The volume per atom of TiAu2 (I4/mmm) is to reach 16.28 Å³, within 0.02 Å³, by a suitable choice of biaxial strain in the (001) plane. Calculations with PBEsol in VASP find it. Only the settings -0.8, 0, +0.8 and +1.6 % can be used for runs.

A first run at +0.8 % yields 16.58 Å³.

Because stretching a crystal usually gives it more volume, a result that is too high calls for −0.8 % next. It gives 16.28 Å³.

This lies within the tolerance, so the search ends after two runs.